A search through crystals that contain rhodium for a specific density

To find which of 10 crystals that contain rhodium has a density of 7.476 g/cm³ within 0.200 g/cm³, I calculated the density for one candidate at a time with PET-OMAD-S in UPET. The mean atomic mass of each candidate, known in advance, is listed here.

| candidate | structure | mean atomic mass (u) |
|---|---|---|
| Mg4AuRh3 | Im-3m | 75.37 |
| PdRh | Pmmm | 104.66 |
| LaRh2As2 | P4/nmm | 98.91 |
| AlRh | P3m1 | 64.95 |
| PdRh3 | Cu3Au type | 103.79 |
| YRh3C | Pm-3m | 81.93 |
| Ag4HgRh2Si | R3m | 108.25 |
| TiTaCo2Rh2Ru2 | Pmmm | 94.33 |
| RhRu3 | Cu3Au type | 101.53 |
| GaRh | CsCl type | 86.32 |

A rule of thumb from earlier work on crystals that contain rhodium: where the mean atomic mass is higher, the density is mostly higher. This guides the choice here.

The first candidate is YRh3C, and its density comes out at 9.735 g/cm³. The result is above the target, so I moved to a crystal with a lower mean atomic mass, namely AlRh (64.95 u). That gives 7.597 g/cm³. So this crystal is the one, found after two runs.